Calculations with PBEsol in VASP are used to find the pressure at which PdO (P4_2/mmc) has an elastic constant C12 of 159.6 GPa, to within 3.0 GPa. The choice is limited to 0, 5, 10 and 15 GPa, because runs were possible only at these settings.

We start at 10 GPa, which gives 144.2 GPa. Too low so far, and with only one run the direction is not known. A second run at 15 GPa gives 160.8 GPa. This meets the target within the tolerance, which ended the search. If the runs are interpolated, the setting for exactly 159.6 GPa is about 14.64 GPa.